The task is to determine at which biaxial strain in the (11-20) plane the mean nearest-neighbour distance of BaO (NiAs type) comes to 2.72 Å within 0.01 Å. Each run is an r2SCAN calculation in VASP. Only the settings -2.4, -1.6, -0.8 and 0 % are open to calculation, so the search proceeds over this list alone.

Our first run is made at 0 %, and it gives 2.74 Å. So far the value is too high. Since stretching a crystal usually moves its atoms apart, the next setting should lie on the side that corrects this, and we therefore try -0.8 %, which gives 2.72 Å. This falls within the tolerance, and with it the search ends after two runs in all.